Task: find the pressure at which Ga4Bi2SbP (I-42m) has a change in volume per atom of −0.948 % (tolerance 0.100 %). Calculations are run with r2SCAN in GPAW 26.7.0. No settings other than 0.5, 1, 1.5 and 2 GPa can be run.

At 1.5 GPa, −2.567 % is obtained. The value is below the target. A second run at 1 GPa is made to find the direction and gives −1.746 %. The last two runs, joined by a straight line, put the target near 0.51 GPa. At 0.5 GPa, the nearest available setting, −0.890 % is obtained. The value is within the tolerance, and the search was stopped here, after three runs.